Finding the strain along [11-20] under uniaxial stress that gives La2SnPbO6 (R-3) a chosen volume per atom

I want to find the strain along [11-20] under uniaxial stress at which La2SnPbO6 (R-3) has a volume per atom of 16.701 Å³, within 0.009 Å³. For this I use MACE-MPA-0 in MACE 0.3.16. The runs I have available cover -1.2, 0, +1.2 and +2.4 % and nothing in between.

I begin at +1.2 %, which gives 16.767 Å³.

So far the result is too high, and I know that stretching a crystal usually gives it more volume. That points me to 0 %. It gives 16.706 Å³.

That is within the tolerance, so I stop here.